Adjusting biaxial strain in its plane to reach a target film height for Bi4Te3Se3 (single layer)

Search over biaxial strain in its plane for Bi4Te3Se3 (single layer): the film height should come to 7.355 Å within 0.010 Å. Calculations: PBE, GPAW. The available settings are 0, +0.75, +1.5 and +2.25 %, and no runs can be made at other values.

Starting at 0 %, the result is 7.443 Å. With the first run at one end of the range and its value too high, there is only one direction left to search. +1.5 % comes next and yields 7.329 Å. The target lies between the results at 0 % and +1.5 %, so the next run is at +0.75 %: 7.384 Å. The search ends without a match. +0.75 % and +1.5 % are neighbours among the available settings, and their results bracket 7.355 Å without either falling within the tolerance. Closest is +1.5 %, with 7.329 Å. Linear interpolation puts the target at about +1.15 %.